At which strain along [1-100] under uniaxial stress does the mean nearest-neighbour distance of ZnS (R3m) reach 2.3148 Å, within 0.0010 Å? We answer this with r2SCAN calculations in the unnamed plane-wave code. The accessible settings are restricted to -4.5, -3, -1.5 and 0 %.

The run at 0 % returns 2.3336 Å. The current value is too high, and stretching a crystal usually moves its atoms apart. The search therefore moves to -1.5 %, with 2.3239 Å. A linear estimate from the last two runs points to about -2.9 %. We run the nearest setting, -3 %, and obtain 2.3153 Å. With this result within tolerance, the search for 2.3148 Å ends.